This entry records a search for the strain along [100] under uniaxial stress at which Mo4Se7S (Pm) attains a transverse strain of −0.210 % to within 0.050 %, using PBE+D3(BJ) in GPAW. Calculations for this entry are available only at -2.4, -1.2, +1.2 and +2.4 %.

The first run, at −2.4 %, gives 0.467 %. So far the result is too high. It is known that a crystal that is stretched in one direction usually shrinks across it, so −1.2 % is the natural next step, and it gives 0.229 %. A straight line through the last two runs reaches the target at about +1.0 %. The nearest available setting is +1.2 %, which gives −0.220 %. This meets the target of −0.210 % within the tolerance, and the search is complete.